The task is to find the biaxial strain in the (110) plane at which the maximum atomic spin moment of FeCoMo4B4 (P4/m) reaches 1.87 μB, within 0.01 μB. We answer this with revPBE calculations in Quantum ESPRESSO. All structures used here were first relaxed with PBE. You can pick from -2, -1, 0, +1 and +2 %, and no other settings are possible for the runs.

The first run, at 0 %, gives 1.90 μB. We are above the target and do not yet know which way to go, so we also run at -1 %. That gives 1.87 μB. That falls within the tolerance, so the search is finished.